We search for the strain along [100] under uniaxial stress at which the uniaxial stress of Sc4AlN5 (I4/mmm) reaches 3.42 GPa within 0.80 GPa, computing each run with PBE in Quantum ESPRESSO 7.5. Runs are possible only at -2, -1, +1 and +2 %, and the search therefore stays within this set.

We begin with a run at −2 %. It gives −8.06 GPa. So far the value is too low. We know that more stretching needs more tensile stress. The next run therefore uses −1 % and returns −3.93 GPa. A straight line through the last two runs reaches the target at about +0.8 %. The nearest available setting is +1 %, and it gives 3.66 GPa. That meets the tolerance, so no further run is needed.